The target is a volume per atom of 21.837 Å³ for NbCu3Se3S (R3m), to within 0.050 Å³. Runs with r2SCAN in the unnamed plane-wave code at different values of the biaxial strain in the (11-20) plane are used to locate it. The available settings for this search are -1, 0, +1 and +2 %, so the answer has to be taken from these alone.

At 0 %, the starting point, the result is 22.157 Å³.

Because stretching a crystal usually gives it more volume, a result that is too high tells us which side of the range to try next. We therefore choose -1 % and obtain 21.855 Å³.

Since this matches the target of 21.837 Å³ within the tolerance, no further runs are needed.